### A target minimum direct gap among films with (001) faces

There are 13 candidates, all films with (001) faces. The goal is a minimum direct gap of 3.33 eV, with a tolerance of 0.10 eV. Calculations use PBE in CP2K, one crystal at a time. Each candidate has a mean nearest-neighbour distance from earlier calculations. These are listed below.

| candidate | crystal structure | film | mean nearest-neighbour distance (Å) |
|---|---|---|---|
| CaWO4(001) | I4_1/a | 11.5 Å | 1.8970 |
| PtSnS(001) | P2_13 | 9.2 Å | 2.4359 |
| Hg(001) | bcc | 7.6 Å | 3.4810 |
| YNbO4(001) | P2/c | 10.5 Å | 1.9592 |
| HfO2(001) | I4_1/amd | 7.8 Å | 2.0580 |
| Ba2PbO4(001) | I4/mmm | 13.4 Å | 2.3587 |
| ScN(001) | rock salt | 6.8 Å | 2.2015 |
| ZrGeO4(001) | I4_1/a | 10.5 Å | 1.8561 |
| CaO(001) | – | 14 Å, Ca at the surface | 2.3881 |
| HfSnO4(001) | P2/c | 7.9 Å | 2.0567 |
| Sc2AlN3(001) | Immm | 13.7 Å | 2.1062 |
| TiGe2O6(001) | C2 | 17.6 Å | 1.7703 |
| Al2Ge2O7(001) | C2/c | 9.1 Å | 1.7582 |

Earlier results for films with (001) faces show a trend. Those with a larger mean nearest-neighbour distance mostly have a smaller minimum direct gap. This guides the choice. PtSnS(001) is calculated first. It gives 0.66 eV. Too low. Al2Ge2O7(001), with a smaller mean nearest-neighbour distance of 1.7582 Å, comes next. It yields 3.26 eV. This is the crystal sought. The search ends.